Target: a minimum direct gap of 0.90 eV, within 0.08 eV. Candidates: 12 crystals that contain tellurium. Method: WC in FLEUR, one calculation per candidate. Before these calculations, the crystal structures were relaxed with PBEsol.

Already known for all candidates is the mean atomic mass, listed below.

\begin{tabular}{lr}
\hline
candidate & mean atomic mass (u) \\
\hline
KLiTe (P4/nmm) & 57.88 \\
NbCu3Te3Se (R3m) & 93.16 \\
Sr2TeS (R-3m) & 83.72 \\
CdPbTeS (R3m) & 119.82 \\
RbInTe2 (I4/mcm) & 113.87 \\
Pb4TeSe3 (C2/m) & 149.16 \\
MgZn2BeTe4 (P3m1) & 84.31 \\
ZnTe (P6\_222) & 96.49 \\
MgCd2Te3 (I-4m2) & 105.32 \\
Li2Te (antifluorite) & 47.16 \\
YCuTe2 (P3m1) & 101.91 \\
ZnBeTeSe (R3m) & 70.24 \\
\hline
\end{tabular}

The choice is guided by a trend seen earlier for crystals that contain tellurium: those with a higher mean atomic mass tend to have a smaller minimum direct gap.

1. The first candidate is KLiTe, with a minimum direct gap of 2.48 eV.
2. The result is above the target. Moving to a higher mean atomic mass, we try RbInTe2 (113.87 u), which gives 1.29 eV.
3. That is too high, so a crystal with a higher mean atomic mass is next: CdPbTeS, whose mean atomic mass is 119.82 u. It gives 0.89 eV.

This is the crystal we were looking for, found after three runs.